The task is to find, among 13 crystals of space group Pmc2_1, a crystal with an effective electron mass of 1.009 mₑ within 0.020 mₑ. We use r2SCAN in VASP and treat the candidates one by one.

For each candidate, the band gap is already known from previous calculations. The table collects these values.

| candidate | band gap (eV) |
|---|---|
| GaInN2 | 0.8 |
| SrCaC2O6 | 5.5 |
| AlCdNO | 1.1 |
| Bi2SeSI2 | 1.9 |
| MgZnSe2 | 2.5 |
| ZnHgS2 | 1.0 |
| MgZn3O4 | 1.8 |
| HgGeH2O4 | 0.8 |
| Al2PN | 1.0 |
| AlGaPN | 0.6 |
| Cs2Pb2I3Br3 | 3.0 |
| ScInN2 | 2.1 |
| MgZnO2 | 2.7 |

Among crystals of space group Pmc2_1, a larger band gap mostly goes with a larger effective electron mass, as earlier results show. The search uses this relation to choose its candidates.

For GaInN2, our first candidate, the calculation yields 0.096 mₑ. This result is too low, so we turn to a crystal with a larger band gap: SrCaC2O6, whose band gap is 5.5 eV. It gives 1.018 mₑ. The crystal therefore satisfies the condition, and the search stops here.